Which biaxial strain in the (010) plane gives Li2CdSnS4 (Pmn2_1) the minimum direct gap we want

You want to know what biaxial strain in the (010) plane brings the minimum direct gap of Li2CdSnS4 (Pmn2_1) to 2.53 eV, give or take 0.02 eV. I find out with r2SCAN in VASP. The available runs cover -1.5, 0, +1.5 and +3 %, with nothing in between.

Starting at 0 %, I get a value of 2.50 eV. Too low so far, and one point does not show which way to move. A second run at +3 % gives 2.22 eV. Wrong direction, so -1.5 %, on the other side, is next. It gives 2.54 eV. It falls within the tolerance, which ends the search after three runs.